The question is which of 14 crystals that contain strontium has a minimum direct gap of 1.1 eV to within 0.2 eV. The minimum direct gap is obtained candidate by candidate from r2SCAN calculations in VASP 6.6.1. We begin from the volumes per atom obtained in earlier calculations, shown for each candidate in the table that follows.

```
candidate   structure  volume per atom (Å³)
Sr2CaO3         P-3m1                  16.1
Na5Sr2Bi3      I4/mmm                  34.9
SrGe2PbO6       Fm-3m                  11.2
Sr3ZrSn2O9     P4/mmm                  13.7
Sr3Zr2SnO9     P4/mmm                  14.0
SrHfO3           R-3c                  13.6
SrAl2P2      P6_3/mmc                  22.8
SrCa2Se3        P-3m1                  27.8
Ba3SrNi4O8       Imm2                  15.3
Rb5Sr2Bi3      I4/mmm                  47.7
Sr3As4           Fdd2                  28.8
SrCaHf2O6       I-42m                  13.2
Ba3SrTa2O9   P6_3/mmc                  16.7
Ba2SrSO6        Fm-3m                  13.7
```

Within crystals that contain strontium, those with a larger volume per atom have in earlier results mostly shown a smaller minimum direct gap, so the volume per atom serves as a guide when choosing among the candidates.

1. We start with SrHfO3 and obtain a minimum direct gap of 4.8 eV.
2. The result is too high, so we pick Na5Sr2Bi3, which has a larger volume per atom of 34.9 Å³. Its calculation gives 0.6 eV.
3. Taking the last two results as points on a straight line places the target at a volume per atom near 32.4 Å³. With 28.8 Å³, Sr3As4 is the nearest remaining candidate. It gives 1.1 eV.

We have therefore found the crystal in question and can stop here.